**Picking a crystal from crystals that contain manganese by its Fermi velocity**

Among 12 crystals that contain manganese, the search looks for one whose Fermi velocity comes to 4.093 ×10⁵ m/s, give or take 0.090 ×10⁵ m/s, calculating candidates one by one with PBE in VASP 6.6.1.

Earlier calculations already provide the volume per atom of each candidate, listed in the table below.

| candidate | volume per atom (Å³) |
|---|---|
| MnFe2Co (Pmmm) | 11.4 |
| MnRu (Cmmm) | 13.5 |
| Mn2HgSi (P4/mmm) | 14.3 |
| MnFeCo2 (P2/m) | 11.5 |
| MnHg (CsCl type) | 18.1 |
| MnCd (CsCl type) | 18.0 |
| MnCo3 (C2/m) | 10.9 |
| MnInNiSn (F-43m) | 18.4 |
| MnFePd2 (I-4m2) | 14.5 |
| MnCoNiSn (F-43m) | 13.8 |
| MnPd2Sb (Heusler) | 16.9 |
| MnGaPtOs (F-43m) | 14.3 |

For crystals that contain manganese, previous calculations show that those with a larger volume per atom usually also have a higher Fermi velocity, and the search makes use of this trend.

First in line is Mn2HgSi, with a calculated Fermi velocity of 3.256 ×10⁵ m/s.

Since the value is below the target, the search moves to a crystal with a larger volume per atom, namely MnCd (18.0 Å³), which gives 3.975 ×10⁵ m/s.

That is too low, so the next candidate should have a larger volume per atom: MnInNiSn, with 18.4 Å³. It gives 4.711 ×10⁵ m/s.

The value lies above the target. A smaller volume per atom is needed, and MnHg, with 18.1 Å³, gives 4.371 ×10⁵ m/s.

The search closes here with nothing found. The results so far, read together with the rule that guided each choice, place the wanted volume per atom between 18.0 Å³ and 18.1 Å³. No candidate left to try lies in that range, and the closest any result came was MnCd's 3.975 ×10⁵ m/s.